# Biaxial strain in the (010) plane needed for a given minimum direct gap in Mg2TiO4 (Imma)

For Mg2TiO4 (Imma), the aim is to locate the biaxial strain in the (010) plane at which the minimum direct gap equals 2.710 eV within 0.020 eV. The runs below were done with PBEsol in VASP. Calculations for this entry are available only at -3, -1.5, 0, +1.5 and +3 %.

At -3 %, the starting point, the calculation yields 2.795 eV. Too high at the extreme setting, so the next run moves inward. At -1.5 % the result is 2.767 eV.

A straight line through the last two runs reaches the target at about +1.6 %. The nearest available setting is +1.5 %, which gives 2.523 eV. As the target sits between the results at -1.5 % and +1.5 %, the next calculation uses 0 % from within that range, with the result 2.699 eV. This meets the target of 2.710 eV within the tolerance, and the search is complete.